# Finding the biaxial strain in the (0001) plane that gives ZnTe (P6_3mc) the volume per atom we want

Our goal here is a volume per atom of 28.09 Å³ for ZnTe (P6_3mc), within 0.06 Å³. We vary the biaxial strain in the (0001) plane and calculate each setting with PBEsol in GPAW 26.7.0. The settings we can actually compute are -1, 0, +1 and +2 %, and that is the full list.

Running first at 0 %, we get 27.73 Å³.

Right now we are too low. Here the physics helps: stretching a crystal usually gives it more volume. That points us to +1 %, which gives 28.13 Å³.

That is within the tolerance, so we stop here after two runs.

An interpolation between the runs gives about +0.90 % for exactly 28.09 Å³.